**Matching a wanted change in volume per atom within a set of sulfur-doped crystals**

Among 13 sulfur-doped crystals, we look for one whose change in volume per atom is −2.045 %, to within 0.200 %. Each candidate is calculated separately with r2SCAN, using VASP. The table below summarizes the distance to the site's neighbours of each candidate, taken from earlier calculations.

```
candidate,crystal structure,defect,mean distance to neighbours (Å)
InAlN2,Cm,"S-doped, cell of 36 atoms",2.389
Al4SbAsP2,R3m,"S-doped, cell of 32 atoms",2.482
PtAs2,Pa-3,"S-doped, cell of 24 atoms",2.478
CsMgCl3,P6_3/mmc,"S-doped, cell of 30 atoms",2.531
HfB2,P6/mmm,"S-doped, cell of 54 atoms",1.986
Ga3SbAs2,P3m1,"S-doped, cell of 36 atoms",2.487
ZrCoSb,half-Heusler,"S-doped, cell of 24 atoms",2.562
LaC2,I4/mmm,"S-doped, cell of 24 atoms",1.716
CaNi3O4,Pm-3n,"S-doped, cell of 32 atoms",2.083
BP,zinc blende,"S-doped, cell of 32 atoms",1.992
MgSe,wurtzite,"S-doped, cell of 36 atoms",2.474
Hf2Ti2CN3,P4/mmm,"S-doped, cell of 32 atoms",2.421
SrCuSb,P6_3/mmc,"S-doped, cell of 24 atoms",2.485
```

Among sulfur-doped crystals, a larger distance to the site's neighbours has mostly gone together with a smaller change in volume per atom in earlier results. This helps us decide which candidate to try next.

The first candidate is S-doped Hf2Ti2CN3, and its change in volume per atom comes out as 3.026 %.

This is too high, so we turn to a crystal with a larger distance to the site's neighbours: S-doped ZrCoSb, whose distance to the site's neighbours is 2.562 Å. It gives −1.917 %.

With −1.917 %, S-doped ZrCoSb meets the target of −2.045 %. In total, two runs were needed.